**The band gap of Ga5InAs3P3 (Pm) as a function of strain along [001] under uniaxial stress: search for the target value**

For Ga5InAs3P3 (Pm), the strain along [001] under uniaxial stress giving a band gap of 0.430 eV within 0.008 eV is located with PBEsol calculations in Quantum ESPRESSO. Runs are restricted to 0, +1, +2 and +3 %, and no other settings can be used.

The first run, at 0 %, gives 0.594 eV.

With the end of the range already tried and found too high, the remaining settings all lay on one side. Of these, +2 % was chosen next. It gave 0.488 eV.

From a straight line through the last two results, the target is expected at about +3.1 %. The run at +3 %, the nearest possible, gives 0.431 eV.

This is within the tolerance, and the search ends.

The table below gives every run described above, in the sequence in which the runs were carried out.

<table>
<tr><th>strain (%)</th><th>band gap (eV)</th></tr>
<tr><td>0</td><td>0.594</td></tr>
<tr><td>2</td><td>0.488</td></tr>
<tr><td>3</td><td>0.431</td></tr>
</table>